Finding the biaxial strain in the (001) plane that gives Hf2TiNbO8 (P-42m) a set in-plane stress

For Hf2TiNbO8 (P-42m), we search for the biaxial strain in the (001) plane that brings the in-plane stress to 4.07 GPa. A result within 0.50 GPa counts as a match. The method is SevenNet-0, and the program is SevenNet 0.13.0. The runs are limited to -1.5, -0.75, +0.75 and +1.5 %.

We begin with a run at +1.5 %. It gives 5.47 GPa.

The value so far is too high. We know that more stretching needs more tensile stress. So the next run used +0.75 %. It gave 2.77 GPa. The settings +0.75 % and +1.5 % are neighbours. The target of 4.07 GPa lies between their results. Neither result is within the tolerance. The closest one is +0.75 %, with 2.77 GPa. A straight line between the two results reaches the target at about +1.11 %.